**Selecting one of the crystals of space group P3m1 by its Young's modulus**

Our task is to find, among 14 crystals of space group P3m1, a crystal whose Young's modulus equals 14 GPa within 3 GPa. Calculations with PET-MAD-S 1.6+D3(BJ) in UPET are carried out for one candidate at a time. Earlier calculations provide the mean nearest-neighbour distance for every candidate. These values are collected below.

| candidate | mean nearest-neighbour distance (Å) |
|---|---|
| Ga3As2P | 2.3955 |
| In8Te2Se5S | 2.6792 |
| Ag4I3Cl | 2.7817 |
| Bi5SbTe6 | 3.0765 |
| ZrHfTi2S8 | 2.4895 |
| Si2Ge2SnC | 2.1783 |
| AlGaInSb3 | 2.6759 |
| GaIn3Se3S | 2.5705 |
| Mo4Te3Se5 | 2.5798 |
| ZnCdAsI | 2.5783 |
| Be3CdSeS3 | 2.1402 |
| Ga2InSbAs2 | 2.5309 |
| Hf2Se3S | 2.6229 |
| SnSeS | 2.6280 |

For crystals of space group P3m1, earlier results indicate that the Young's modulus is mostly lower where the mean nearest-neighbour distance is larger. The choice of candidate is guided accordingly.

For In8Te2Se5S, the first candidate, the Young's modulus is found to be 37 GPa.

This is too high, so a crystal with a larger mean nearest-neighbour distance is taken next: Ag4I3Cl, with a mean nearest-neighbour distance of 2.7817 Å. It gives 16 GPa.

This meets the requirement, and the search is complete after two runs.